### Matching a wanted change in volume per atom within a set of bismuth-doped crystals

This brief records a search among 10 bismuth-doped crystals for a change in volume per atom of 6.595 % (tolerance 0.300 %). Each candidate is calculated in turn with GPAW 26.7.0 at the PBE level. The table below lists the distance to the site's neighbours of each candidate, taken from previous calculations.

| candidate | crystal structure | defect | mean distance to neighbours (Å) |
|---|---|---|---|
| MnSiN2 | Pna2_1 | Bi-doped, cell of 32 atoms | 2.247 |
| ZnCu5Te2S4 | P3m1 | Bi-doped, cell of 36 atoms | 2.724 |
| Si3SnC4 | R3m | Bi-doped, cell of 32 atoms | 2.210 |
| Ge2SnTe3 | Cm | Bi-doped, cell of 24 atoms | 3.209 |
| Ca3TeC | Pm-3m | Bi-doped, cell of 35 atoms | 3.518 |
| Ge3TeSeS | Cm | Bi-doped, −1.5% biaxial strain in the (11-20) plane, cell of 24 atoms | 3.056 |
| K2Te | Immm | Bi-doped, +1% biaxial strain in the (110) plane, cell of 24 atoms | 3.657 |
| SiGe2Sn | Pm | Bi-doped, cell of 24 atoms | 2.771 |
| CaF2 | Pnma | Bi-doped, cell of 24 atoms | 2.569 |
| GeSnO4 | Cmmm | Bi-doped, cell of 24 atoms | 2.183 |

The selection is guided by a trend seen in earlier results for bismuth-doped crystals: those with a larger distance to the site's neighbours tend to have a smaller change in volume per atom.

For the first candidate, Bi-doped Ge2SnTe3, the change in volume per atom comes out as -0.271 %.

The result is too low, so a crystal with a smaller distance to the site's neighbours is taken next: Bi-doped GeSnO4, with a distance to the site's neighbours of 2.183 Å. It gives 6.736 %.

This crystal therefore meets the requirement, and the search concludes after two runs.